The aim is to find the strain along [11-20] under uniaxial stress at which LiNbO2 (P6_3/mmc) has a mean nearest-neighbour distance of 2.110 Å, within 0.001 Å. The runs use PET-OMat-S+D3(BJ) in UPET. Runs can be made at -3, -2, -1 and 0 % only.

The first run, at −2 %, gives 2.091 Å. The last result was too low. In general, stretching a crystal usually moves its atoms apart. This led to 0 % as the next setting, with a result of 2.110 Å. This is close enough to the target. The search took two runs in all.